## A hunt through crystals that contain lithium for a given maximum zone-centre phonon frequency without LO shift

Among 15 crystals that contain lithium, we search for one with a maximum zone-centre phonon frequency without LO shift of 209.6 cm⁻¹, within 20.0 cm⁻¹, calculating each candidate in turn with LDA in SIESTA.

The following table collects the bulk modulus of each candidate, as known from earlier calculations.

```
candidate             bulk modulus (GPa)
Li2O (antifluorite)                 85.8
LiAgH2 (R-3m)                       72.6
Li2InPb (Heusler)                   42.2
LiCdPtSn (F-43m)                   111.8
LiTaO2 (P6_3/mmc)                  180.1
Li2MgPb (Heusler)                   37.3
LiAgSnN2 (P-4m2)                   106.5
LiMg (CsCl type)                    29.6
LiNbO3 (R3c)                       127.2
LiGaS2 (P3m1)                       48.3
LiGa (Fd-3m)                        53.1
NaLi5As2 (P3m1)                     36.9
NaLiBr2 (P4/mmm)                    29.1
LiCdN (half-Heusler)               109.2
NaLi5P2 (P3m1)                      40.0
```

Earlier data on crystals that contain lithium suggest that the bulk modulus and the maximum zone-centre phonon frequency without LO shift rise together: a higher bulk modulus mostly comes with a higher maximum zone-centre phonon frequency without LO shift. The choice of candidates follows this.

The search starts with Li2InPb. Its maximum zone-centre phonon frequency without LO shift is 296.6 cm⁻¹. Since the value lies above the target, we choose LiMg for its lower bulk modulus, 29.6 GPa. Its result is 355.3 cm⁻¹. LiMg goes the wrong way, which shows that the bulk modulus alone does not decide the outcome. We carry on. To bring the value down, we try NaLiBr2, with a bulk modulus of 29.1 GPa, which is lower. It returns 206.3 cm⁻¹. This is the crystal the search is after, found after three runs.